For Ti2SnC (P6_3/mmc), runs with r2SCAN in VASP were used to locate the shear strain between [0001] and [1-100] that gives a mean nearest-neighbour distance of 2.3039 Å ± 0.0020 Å. The search is restricted to the computed settings, namely 0, +2.25, +4.5 and +6.75 %.

Starting at +4.5 %, the value obtained is 2.3161 Å. The value is higher than required. A second run, at +2.25 %, is needed to see which way it changes, and it gives 2.3298 Å. A straight line through the last two runs reaches the target at about +6.5 %. The nearest available setting is +6.75 %, which gives 2.3037 Å. The result is close enough to 2.3039 Å, so no further runs are needed. The search took three runs.